**Search over strain along [001] under uniaxial stress for a target volume per atom of InAuSn3 (Cc)**

The aim was to find the strain along [001] under uniaxial stress at which the volume per atom of InAuSn3 (Cc) reached 26.078 Å³, within 0.004 Å³. Each run was a PBE calculation in Quantum ESPRESSO. The calculations could be set up only at the following settings: -1.5, -1, -0.5 and 0 %.

At 0 %, the first result was 26.163 Å³.

The last value was too high. The next setting, -1 %, was taken from the side indicated by the fact that stretching a crystal usually gives it more volume, and the run gave 26.094 Å³.

Continuing the same way, the next run was made at -1.5 %, giving 26.078 Å³.

The result matched the target of 26.078 Å³ within the tolerance, and no further runs were made.

The table below lists all runs described above, in the order in which they were made.

| strain (%) | volume per atom (Å³) |
|---|---|
| 0 | 26.163 |
| -1 | 26.094 |
| -1.5 | 26.078 |